# Adjusting biaxial strain in the (001) plane to reach a specified phonon-limited electron mobility at 300 K normal to the strained plane in Na2Se (antifluorite)

The aim is to find the biaxial strain in the (001) plane at which Na2Se (antifluorite) has a phonon-limited electron mobility at 300 K normal to the strained plane of 88.13 cm²/(V s), within 0.80 cm²/(V s). Each run is a PBEsol calculation in Quantum ESPRESSO 7.5. For the mobility, the bands were fitted to HSE06 in VASP, and the electron–phonon couplings come from a GGA in Quantum ESPRESSO. The choice of setting is restricted to 0, +1, +2 and +3 %.

Starting at 0 % gives 103.64 cm²/(V s). The value from the first run, taken at a range limit, exceeds the target. The search continues on the one open side with +2 %, which gives 92.74 cm²/(V s). The last two results, joined by a straight line, reach the target at about +2.8 %. At +3 %, the nearest available setting, the result is 88.36 cm²/(V s). This is within the tolerance, and the search ends after three runs.

For reference, the runs described so far, in the order they were made:

```
strain (%)  phonon-limited electron mobility at 300 K normal to the strained plane (cm²/(V s))
0                                                                                       103.64
2                                                                                        92.74
3                                                                                        88.36
```